### Finding the biaxial strain in the (0001) plane that gives Al2AsP (R3m) the wanted density

The goal is a density of 2.901 g/cm³ for Al2AsP (R3m), within 0.006 g/cm³. We vary the biaxial strain in the (0001) plane and calculate each setting with PBE in GPAW. The workflow accepts only 0, +1, +2 and +3 % as settings, so the answer has to come from this list.

The first run, at 0 %, gives 2.987 g/cm³.

With the value too high, we turn to +1 %, because stretching a crystal usually lowers its density. This run gives 2.943 g/cm³.

From the last two runs, a linear estimate gives about +2.0 %. The nearest setting we can use is +2 %, and it gives 2.899 g/cm³.

With this result inside the tolerance, the search is complete.